Sought: the share of S replaced by Te that gives Ga2SeS2 (Cc) a lattice parameter c of 7.6251 Å, within 0.0400 Å. All runs were made with PBEsol in GPAW 26.7.0. No settings other than 0, 25, 50, 75 and 100 % were considered in the calculations.

At 0 %, the first run yields 7.0478 Å. The extreme setting used first gave too low a value. Consequently, only the settings on one side were left to be tried, and the run with 25 % followed, yielding 7.2694 Å.

By a linear estimate from the last two runs, the target lies at about 65 %. The run is made at the nearest available setting, 75 %, and gives 7.6372 Å. The target 7.6251 Å is thereby reached within the tolerance, and no further runs were made.

In the table below, the runs described above are given in chronological order.

```
share replaced (%),c (Å)
0,7.0478
25,7.2694
75,7.6372
```